Goal: find which of 15 mercury-doped crystals has a substitution energy of 0.978 eV, within 0.200 eV. We calculate the substitution energy one candidate at a time with PET-OMat-S+D3(BJ) in UPET. Earlier calculations give the distance to the site's neighbours for all candidates, collected in this table.

```
candidate,crystal structure,defect,mean distance to neighbours (Å)
YAlN2,R-3m,"Hg-doped, cell of 28 atoms",2.420
AlCdAsSe,R3m,"Hg-doped, cell of 28 atoms",2.664
GaInO3,Cm,"Hg-doped, cell of 30 atoms",2.227
Ag3Br2Cl,P-3m1,"Hg-doped, cell of 24 atoms",2.970
GaAlP2,P-4m2,"Hg-doped, cell of 32 atoms",2.512
NaLaO2,R-3m,"Hg-doped, cell of 28 atoms",2.775
ZnO,zinc blende,"Hg-doped, cell of 32 atoms",2.255
AlGa2InAs4,R3m,"Hg-doped, cell of 48 atoms",2.619
InSe,P-6m2,"Hg-doped, cell of 32 atoms",2.727
Ga2In2Se3S,P3m1,"Hg-doped, cell of 32 atoms",2.646
Al3GaO6,R3,"Hg-doped, cell of 40 atoms",2.318
LaAuO2,P6_3/mmc,"Hg-doped, cell of 32 atoms",2.473
GaIn2AsP2,Cm,"Hg-doped, cell of 36 atoms",2.564
AlGaCu2S4,I-4,"Hg-doped, cell of 32 atoms",2.500
Al2GaN3,Cm,"Hg-doped, cell of 36 atoms",2.222
```

Among mercury-doped crystals, a larger distance to the site's neighbours mostly goes with a lower substitution energy in earlier results. We use that to guide the choice. The first run is Hg-doped ZnO, giving 2.724 eV. Too high, so we chose Hg-doped LaAuO2, with a larger distance to the site's neighbours of 2.473 Å. It gives 8.927 eV. That went the wrong way for Hg-doped LaAuO2. Distance to the site's neighbours clearly isn't the whole story, but the search goes on. Since the value exceeds the target, the next candidate is Hg-doped Ag3Br2Cl, whose distance to the site's neighbours is larger at 2.970 Å. Its result is 0.475 eV. Below target. Next is Hg-doped InSe, with a smaller distance to the site's neighbours (2.727 Å). Result: 0.905 eV. So this crystal is the one the search was after. Done after four runs.